# Searching crystals that contain gallium for a given formation energy

The question is which of 8 crystals that contain gallium has a formation energy of -0.5166 eV/atom, within 0.0200 eV/atom. The formation energy is calculated with r2SCAN in VASP, for one candidate at a time.

The table below lists the mean nearest-neighbour distance of each candidate. These values come from earlier calculations.

\begin{tabular}{lrr}
\hline
candidate & structure & mean nearest-neighbour distance (Å) \\
\hline
GaIn2B3Sb6 & P3m1 & 2.437 \\
AlGa3P2N2 & Cm & 2.062 \\
Ga4CdSb4Se & R3m & 2.616 \\
AlGa4AsP4 & Cm & 2.368 \\
AlGaIn2As3P & Cm & 2.470 \\
GaAs & rock salt & 2.663 \\
AlGa3InP5 & R3m & 2.375 \\
Al2Ga3InAs6 & Cm & 2.464 \\
\hline
\end{tabular}

Among crystals that contain gallium, the mean nearest-neighbour distance and the formation energy mostly rise together. So a larger mean nearest-neighbour distance points to a higher formation energy. This guides the next choice.

The search begins with GaIn2B3Sb6, which gives 0.3223 eV/atom. This is too high. So the next candidate should have a smaller mean nearest-neighbour distance. It is AlGa3P2N2, with a mean nearest-neighbour distance of 2.062 Å. It gives -0.5120 eV/atom. The result for AlGa3P2N2 is -0.5120 eV/atom. This meets the target.